We search for the strain along [001] under uniaxial stress that brings the mean nearest-neighbour distance of FeNi4Pd2Pt (P4mm) to 2.558 Å, within 0.001 Å, using MACE-MPA-0 calculations in MACE. The available settings are limited to 0, +0.75, +1.5 and +2.25 %.

The first run, at +2.25 %, gives 2.561 Å. As the value is too high and stretching a crystal usually moves its atoms apart, the next run uses +1.5 %. The result is 2.558 Å. This is within tolerance of the target, 2.558 Å, and the search ends after two runs.